### Volume per atom of Ba2ScTaO6 (P4/mmm) as a function of biaxial strain in the (110) plane

Runs in VASP with PBE are used to find the biaxial strain in the (110) plane at which the volume per atom of Ba2ScTaO6 (P4/mmm) comes to 14.62 Å³, to within 0.02 Å³. The choice is restricted to 0, +0.5, +1 and +1.5 %.

The first run, at +1.5 %, gives 14.74 Å³.

+1 % is tried next because the value so far is too high and stretching a crystal usually gives it more volume. The result is 14.63 Å³.

That meets the target of 14.62 Å³ within the tolerance, so no further runs are needed.